The search covered 11 crystals that contain hafnium, and the aim was a minimum direct gap of 4.6 eV, within 0.2 eV. The minimum direct gap was obtained for each candidate in turn with WC in SIESTA.

The table below lists the formation energy of the candidates, taken from earlier calculations.

```
candidate         formation energy (eV/atom)
HfSn3S8 (R-3m)                       -0.7356
BaHfO2F2 (R3m)                       -3.6191
Ba4HfSnO8 (C2/m)                     -3.0429
HfWO5 (Pmm2)                         -2.6569
HfPbO3 (Amm2)                        -2.7006
HfZnO3 (R-3)                         -2.7564
HfPbO2F2 (R3m)                       -2.9333
Hf2ZnCdO6 (R3)                       -2.7869
Zr2HfGeO8 (Cm)                       -3.0400
Ba2HfTiO6 (Amm2)                     -3.4973
Zr3HfO8 (C222)                       -3.5767
```

Previous results had indicated that, among crystals that contain hafnium, a higher formation energy usually meant a smaller minimum direct gap, and candidates were chosen with this in view.

For Zr2HfGeO8, the first candidate, the minimum direct gap was 3.6 eV. This was too low, so a crystal with a lower formation energy was taken next: BaHfO2F2, whose formation energy was -3.6191 eV/atom. It gave 4.6 eV. The calculation for BaHfO2F2 gave 4.6 eV, which met the target. In all, two runs had been made.